**Search among crystals that contain gallium for a given band gap**

Target: a band gap of 4.08 eV ± 0.20 eV. Candidates: 15 crystals that contain gallium. Method: LDA, GPAW, one candidate per run. The crystal structures had been relaxed beforehand with PBEsol.

The mean atomic mass of each candidate is already known and is listed below.

| candidate | mean atomic mass (u) |
|---|---|
| Ga3SbP2 (Imm2) | 65.48 |
| Ti3Ga (P6_3/mmc) | 53.33 |
| Cr3GaN (Pm-3m) | 47.94 |
| GaBO3 (R-3c) | 25.71 |
| GaSb2As2P (Imm2) | 82.34 |
| GaIn2SbAs2 (Imm2) | 95.16 |
| AlGaB2N4 (Cm) | 21.79 |
| YScGaN3 (P3m1) | 40.93 |
| CaGaInTe4 (I-4) | 105.00 |
| Ga3PN2 (I-4m2) | 44.69 |
| Sr2TaGaO6 (P4/mcc) | 52.19 |
| GaIn2N3 (Cm) | 56.90 |
| Hf3ZnGa3Co2 (P-6) | 103.10 |
| Al2Ga2SbAs3 (R3m) | 67.49 |
| Sc2AlGaS6 (Cm) | 37.90 |

For crystals that contain gallium, previous results show that the band gap is mostly smaller where the mean atomic mass is higher. The next candidate is chosen with this in mind.

First to be calculated is Al2Ga2SbAs3, with 0.25 eV. Too low. Moving to a lower mean atomic mass, the search takes GaBO3, whose mean atomic mass is 25.71 u, and obtains 4.09 eV. This is the crystal that was sought, and the search ends.